**Finding the share of Sc replaced by In that gives CuScO2 (R-3m) a chosen lattice parameter c**

This section searches for the share of Sc replaced by In that gives CuScO2 (R-3m) a lattice parameter c of 5.9135 Å, within 0.0060 Å, using LDA in CP2K 2026.2. The available settings are 0, 33.3, 66.7 and 100 %. Calculations at any other setting cannot be requested.

Our first setting is 33.3 %. The result is 5.9633 Å. Since the result is too high and a single point says nothing about the direction, we add a run at 100 %, which gives 6.0383 Å.

That moved us away from the target. We turn around and try 0 %, which gives 5.9128 Å. With that, the target is reached within the tolerance and the workflow stops. If one interpolates between the runs, 5.9135 Å itself falls at about 0.5 %.

For reference, all of the runs are collected here in the order they were carried out.

```
share replaced (%)   c (Å)
33.3                5.9633
100                 6.0383
0                   5.9128
```